Among 11 crystals that contain zirconium, we look for one with a formation energy within 0.100 eV/atom of -0.535 eV/atom. Calculations with PBE in CP2K are run for one candidate at a time. Earlier calculations give the volume per atom of each candidate, as listed in the table below.

```
candidate            volume per atom (Å³)
ZrWGe2 (Immm)                       17.70
Sr2ZrTiO6 (Pmm2)                    13.73
ZrAl2 (cubic Laves)                 17.64
ZrHfPb2O6 (R3m)                     14.81
Ba2ZrTiO6 (P4mm)                    14.47
Sr2ZrTiO6 (I4/m)                    13.32
ZrHfSiC (P4/mmm)                    16.17
BaSrZrSnO6 (F-43m)                  14.76
ZrWSi2O8 (Pm)                       10.02
Li2ZrWO6 (R3)                       11.03
BaSrZrSnO6 (Pmm2)                   14.77
```

Among crystals that contain zirconium, a larger volume per atom mostly goes with a higher formation energy, according to earlier results. We use this to choose the next candidate. We begin with ZrWGe2. Its formation energy comes out as -0.054 eV/atom. To bring the value down, we pick a crystal whose volume per atom is smaller: ZrHfSiC, at 16.17 Å³. The result is -0.454 eV/atom. The search is therefore complete after two runs, and this crystal is the answer.